### Search among crystals of four elements for a target maximum zone-centre phonon frequency without LO shift

Question: which of 13 crystals of four elements has a maximum zone-centre phonon frequency without LO shift of 863 cm⁻¹, within 30 cm⁻¹? The maximum zone-centre phonon frequency without LO shift is calculated with SevenNet-l3i5 in SevenNet, one candidate at a time. Earlier calculations give the mean nearest-neighbour distance of each candidate:

```json
[
  {"candidate": "Sc2GaInSe6 (R3)", "mean nearest-neighbour distance (Å)": 2.5882},
  {"candidate": "ZrTaW2Si4 (Pm)", "mean nearest-neighbour distance (Å)": 2.5193},
  {"candidate": "Lu2Zn4CoPb4 (Pmm2)", "mean nearest-neighbour distance (Å)": 2.8660},
  {"candidate": "Al2GaB2N5 (R3m)", "mean nearest-neighbour distance (Å)": 1.7091},
  {"candidate": "YScTa2O8 (C2)", "mean nearest-neighbour distance (Å)": 1.9670},
  {"candidate": "CoPdBiAs (Pmm2)", "mean nearest-neighbour distance (Å)": 2.5393},
  {"candidate": "TiRuCN (P3m1)", "mean nearest-neighbour distance (Å)": 2.0584},
  {"candidate": "Mg2SiGeO6 (Cc)", "mean nearest-neighbour distance (Å)": 1.7573},
  {"candidate": "MgZn3GeO6 (R3m)", "mean nearest-neighbour distance (Å)": 1.9822},
  {"candidate": "LuFe6Si3Ge3 (P-6m2)", "mean nearest-neighbour distance (Å)": 2.4543},
  {"candidate": "SrHf2SnO6 (Amm2)", "mean nearest-neighbour distance (Å)": 2.1220},
  {"candidate": "WSi2PbO8 (Pmmm)", "mean nearest-neighbour distance (Å)": 1.9012},
  {"candidate": "LaTaPb2O6 (Amm2)", "mean nearest-neighbour distance (Å)": 2.0900}
]
```

For crystals of four elements, earlier results indicate that the maximum zone-centre phonon frequency without LO shift is mostly lower where the mean nearest-neighbour distance is larger. The search uses this to decide which candidate to try.

1. The first candidate is Sc2GaInSe6. Its maximum zone-centre phonon frequency without LO shift is 234 cm⁻¹.
2. Too low, so the search moves to a smaller mean nearest-neighbour distance. Mg2SiGeO6 has 1.7573 Å and gives 977 cm⁻¹.
3. Linear estimate: a mean nearest-neighbour distance of about 1.8848 Å. Nearest remaining candidate: WSi2PbO8, with 1.9012 Å. Result: 847 cm⁻¹.

This crystal meets the target. Done.